The aim was to find the strain along [100] under uniaxial stress that brings the mean nearest-neighbour distance of YScIn2N4 (Pmm2) to 2.3109 Å, within 0.0010 Å. I calculated it with PBE in VASP 6.6.1. Only the settings -0.8, 0, +0.8 and +1.6 % are open to calculation here.

My first run was at 0 %, and the result is 2.3193 Å.

The current value is too high. From physics, stretching a crystal usually moves its atoms apart. The next setting is therefore −0.8 %, and there the value is 2.3115 Å.

With this result the search is finished, after two runs in total.